Our task concerns ZnCdHgS3 (P3m1). We look for the biaxial strain in the (0001) plane at which its mean nearest-neighbour distance is 2.443 Å, within 0.001 Å. The calculations use SevenNet-0 and run in SevenNet. Keep in mind that only a few settings are available. They are -3.6, -2.4, -1.2 and 0 %.

Our starting point is 0 %. There the calculation gives 2.464 Å. The current value is too high. Here the physics helps, since stretching a crystal usually moves its atoms apart. The next setting is therefore -2.4 %. It gives 2.443 Å. The result is close enough to the target of 2.443 Å. We can stop the search now.